The aim is to find the biaxial strain in its plane at which the mean nearest-neighbour distance of ZrTiSnSe6 (single layer) reaches 2.655 Å, within 0.001 Å. This is determined by calculations with MACE-MPA-0 in MACE. The runs are restricted to the settings -1.2, 0, +1.2 and +2.4 %.

At 0 %, the first calculation yielded 2.641 Å.

As the result is too low and stretching a crystal usually moves its atoms apart, the search was moved accordingly. With +2.4 %, 2.656 Å was obtained. The required value of 2.655 Å is reproduced within the tolerance. No further settings were tried.